We look for the biaxial strain in the (11-20) plane that brings the mean nearest-neighbour distance of MgZn3O4 (P3m1) to 1.9622 Å (tolerance 0.0004 Å), calculating with rigid-ion Morse in LAMMPS 22 Jul 2025. Settings available for runs: -1, -0.5, 0, +0.5 and +1 %. Intermediate values are not covered.

At 0 %, the calculation gives 1.9666 Å. So far the result is too high. It is known that stretching a crystal usually moves its atoms apart, so -0.5 % is the next setting to try. It gives 1.9644 Å.

From a linear estimate the target lies at about -1.00 %. Running at the nearest setting, -1 %, yields 1.9625 Å. This meets the target of 1.9622 Å within tolerance, and the search ends after three runs in total.

For reference, the runs described above are listed here in order of execution.

| strain (%) | mean nearest-neighbour distance (Å) |
|---|---|
| 0 | 1.9666 |
| -0.5 | 1.9644 |
| -1 | 1.9625 |